Here we ask which of 12 crystals of space group Cm that contain nickel comes within 0.03 μB of a net spin moment per atom of 0.21 μB. Calculations with PBE in VASP are run for one candidate after another. Earlier calculations provide the volume per atom of every candidate, as listed here.

| candidate | volume per atom (Å³) |
|---|---|
| MnAl10Ni2Mo2 | 14.9 |
| La2In11Ni15 | 16.7 |
| Co2Ni2Pb3Sb9 | 24.8 |
| Mg18FeCo4Ni3 | 17.8 |
| Ni2PdRh11B6 | 11.5 |
| Co4NiCu | 11.0 |
| NiAuPdPt | 15.1 |
| Al18Co5Ni3 | 13.9 |
| Zn2CdNiO4 | 13.3 |
| Fe3NiC4 | 8.2 |
| La11CrNi3Ge6 | 26.7 |
| AlCoNi | 11.6 |

When choosing among crystals of space group Cm that contain nickel, it helps that a larger volume per atom has mostly gone with a smaller net spin moment per atom in earlier results for such crystals. We let this guide the search.

1. The search opens with Co2Ni2Pb3Sb9, whose calculated net spin moment per atom is 0.00 μB.
2. Too low. The next candidate should have a smaller volume per atom, so we pick Mg18FeCo4Ni3, with 17.8 Å³, and get 0.19 μB.

So this crystal is the one we were searching for, and we can stop here.